There are 17 crystals that contain titanium to choose from, and the aim is a bulk modulus of 96 GPa, within 8 GPa. Each candidate's bulk modulus is computed separately at the PET-OMat-S level in UPET 0.3.1. The table below lists the formation energy of each candidate, taken from calculations carried out previously.

```
candidate,structure,formation energy (eV/atom)
TiTa2CN2,P-3m1,-1.1289
TiNbAl2Co4,P-4m2,-0.2972
TiCrN,Cmmm,-0.8993
Ti4Ir7Ge6,Im-3m,-0.5842
Ti3NbSi8,Cm,-0.5254
TiPd3,Cu3Au type,-0.6515
TiAlAg6,Pmm2,0.0209
Ti6PdPt,P4/mmm,-0.3928
TiTa2Nb2N5,P-6m2,-1.2586
HfTiNb2Si4,Pm,-0.6958
TiWCN,P2/m,-0.6744
Zr3Ti2Al,R32,-0.0720
Zr2TiMoN4,P3m1,-1.1494
TiN,zinc blende,-1.4861
TiTa3Si6Ge2,C2,-0.4228
Ti2NiRuSi2,P2_1/m,-0.8112
TiTaW2,P4mm,-0.0187
```

Earlier results for crystals that contain titanium show that those with a higher formation energy mostly have a lower bulk modulus, and this guides the choice of candidate. Starting with TiTa2Nb2N5, one obtains a bulk modulus of 310 GPa. The next candidate, TiAlAg6, has a higher formation energy, namely 0.0209 eV/atom, since the last result was too high. Its value is 97 GPa. This is the crystal that was sought, and the search ends after two runs.